## A search among crystals that contain cadmium for a given volume per atom

The goal is a volume per atom of 12.83 Å³, within 0.60 Å³, among 10 crystals that contain cadmium. The candidates are calculated one by one with r2SCAN+D3(BJ) in the unnamed plane-wave code.

Each candidate's mean atomic mass is known in advance, as shown in the following table.

| candidate | mean atomic mass (u) |
|---|---|
| Cd6Se5S (R3) | 91.78 |
| CdSe (zinc blende) | 95.69 |
| CdSnO2 (P4mm) | 65.78 |
| CdP2 (Pna2_1) | 58.12 |
| CdF2 (fluorite) | 50.14 |
| CdSiN2 (P-6m2) | 42.13 |
| Ga2CdPb2 (Cmmm) | 133.25 |
| ZnCd3Se4 (P-43m) | 89.81 |
| Cd3Te2Se (P3m1) | 111.90 |
| CdS (P6_3mc) | 72.23 |

To pick candidates, we rely on what earlier results for crystals that contain cadmium show: those with a higher mean atomic mass mostly also have a larger volume per atom.

For Ga2CdPb2, the first candidate, the calculation yields 25.25 Å³. Because the result is too high, we choose CdS next, whose mean atomic mass of 72.23 u is lower. Its value is 25.00 Å³. That is too high, so a crystal with a lower mean atomic mass is next: CdSiN2, whose mean atomic mass is 42.13 u. It gives 12.58 Å³. With this result the search is complete, as this crystal is the one we set out to find.